**Screening crystals of space group R3m by density of states at the Fermi level**

The aim is to find, among 10 crystals of space group R3m, one whose density of states at the Fermi level comes to 0.18 states/eV per atom, within 0.01 states/eV per atom. I ran PBE in GPAW for one candidate at a time.

From earlier calculations I already have the mean nearest-neighbour distance of every candidate. They are listed here:

```
candidate  mean nearest-neighbour distance (Å)
Ge3C                                     2.149
Si2GeC                                   2.059
ZnSiAsP                                  2.353
Si3C                                     2.035
ZnSiBiP                                  2.455
Sn3C                                     2.385
Al4SiC2                                  2.139
ZnSiSbP                                  2.435
GePb2C                                   2.444
GeSn2C                                   2.344
```

I chose candidates using a trend from earlier results for crystals of space group R3m. Within this group, a larger mean nearest-neighbour distance is mostly accompanied by a higher density of states at the Fermi level.

For the first candidate, Sn3C, I obtained 0.41 states/eV per atom.

The value lies above the target, so I went on to Ge3C, whose mean nearest-neighbour distance is smaller (2.149 Å). It gave 0.14 states/eV per atom.

Too low. I picked GeSn2C next, with a larger mean nearest-neighbour distance of 2.344 Å, and obtained 0.17 states/eV per atom.

This crystal is the one I was looking for, so the search ends here.